For HgS (zinc blende), the aim is a pressure of 5.6 GPa, within 0.5 GPa. The isotropic strain is varied, and each setting is calculated with PBEsol in the unnamed code. The accessible settings are limited to -3, -2.5, -2, -1.5, -1, -0.5, +0.5, +1, +1.5, +2, +2.5 and +3 %.

The search begins at +2 %, which yields −3.1 GPa. So far the value is too low. The relevant fact is that compressing the lattice raises the pressure. Accordingly, +0.5 % is tried next. Its result is −0.9 GPa. Drawing a straight line through the two latest points places the target near −3.93 %. The run is made at −3 %, the nearest available setting, and gives 6.9 GPa. The last two runs define a straight line that meets the target at roughly −2.42 %. The setting −2.5 % lies closest to this. It gives 5.5 GPa. This lies within the tolerance of the target, and the search ends.